Which strain along [110] under uniaxial stress gives SrCaTi2O6 (I-42m) the wanted uniaxial stress

Runs with r2SCAN in VASP determine at which strain along [110] under uniaxial stress the uniaxial stress of SrCaTi2O6 (I-42m) equals -1.220 GPa, within 0.300 GPa. Only the settings -1, -0.5, +0.5 and +1 % are available for runs.

Starting at +0.5 %, the calculation gives 1.357 GPa. Because more stretching needs more tensile stress, a result that is too high points to -1 % as the next setting. That run gives -2.746 GPa. The last two runs, joined by a straight line, point to roughly -0.44 %. At -0.5 %, the nearest available setting, the result is -1.383 GPa. The result matches the target of -1.220 GPa within the tolerance, and the search stops after three runs.